This search goes through 10 crystals of space group P4/mbm to find one with a maximum zone-centre phonon frequency without LO shift of 136.26 cm⁻¹, within 20.00 cm⁻¹. The maximum zone-centre phonon frequency without LO shift is calculated with SevenNet-l3i5 in SevenNet 0.13.0, one candidate at a time.

Earlier calculations give the volume per atom of each candidate, listed in the table below.

| candidate | volume per atom (Å³) |
|---|---|
| Cr3B2 | 9.05 |
| Ca3In2 | 32.08 |
| Th3Pb2 | 32.13 |
| Th3Si2 | 25.63 |
| Ca3Hg2 | 30.91 |
| K3SiBr7 | 34.87 |
| K3CrF7 | 16.56 |
| Sr2ZrSnO6 | 14.09 |
| GeSeS | 21.95 |
| Ca3Ag2 | 29.47 |

For crystals of space group P4/mbm, earlier results show a common pattern: when the volume per atom is larger, the maximum zone-centre phonon frequency without LO shift is mostly lower. Let's use that to pick candidates.

1. To start, we calculate Ca3In2 and obtain 156.87 cm⁻¹.
2. That is too high, so next is a crystal with a larger volume per atom: Th3Pb2, at 32.13 Å³. It gives 122.32 cm⁻¹.

This crystal matches the target, which ends the search after two runs.